### Finding a target mean nearest-neighbour distance for SnO (single layer) by varying the biaxial strain in its plane

Here we search for the biaxial strain in its plane that gives SnO (single layer) a mean nearest-neighbour distance of 2.244 Å, with a tolerance of 0.002 Å, by running PBE calculations in Quantum ESPRESSO. Runs are available at -2, -1, 0, +1 and +2 % and at no other settings.

Our starting point is 0 %, which gives 2.255 Å. A value that is too high can be corrected with some basic physics: stretching a crystal usually moves its atoms apart. So we move to −1 %. This gives 2.245 Å. This result is close enough to the target, so the search stops after two runs.